Solution: choosing the biaxial strain in the (001) plane that gives CuSnO2 (P4mm) its wanted mean nearest-neighbour distance

For CuSnO2 (P4mm), find the biaxial strain in the (001) plane at which the mean nearest-neighbour distance comes to 2.032 Å within 0.001 Å. Each run is a calculation with rev-vdW-DF2 in VASP. The setting must be one of -1, -0.5, 0, +0.5 and +1 %, as no other runs are possible.

The first run, at 0 %, gives 2.025 Å. Next step: +0.5 %, chosen because the value is too low and stretching a crystal usually moves its atoms apart. This run gives 2.032 Å. This is within the tolerance, so the search ends here.